## Adjustment of share of Ga replaced by Al to set the density of GaInSeS (Pm)

At what share of Ga replaced by Al does the density of GaInSeS (Pm) equal 4.44 g/cm³ to within 0.03 g/cm³? This is determined by MACE-MPA-0+D3(BJ) calculations in MACE. Runs can be performed at 0, 25, 50, 75 and 100 %, and at no other setting.

At 0 % the calculation yields 4.72 g/cm³. An extreme setting was used first and gave a value above the target. The search is thus confined to the settings on the opposite side, of which 50 % is taken next. It yields 4.42 g/cm³. With this result the target of 4.44 g/cm³ is reached within the tolerance, and the search stops.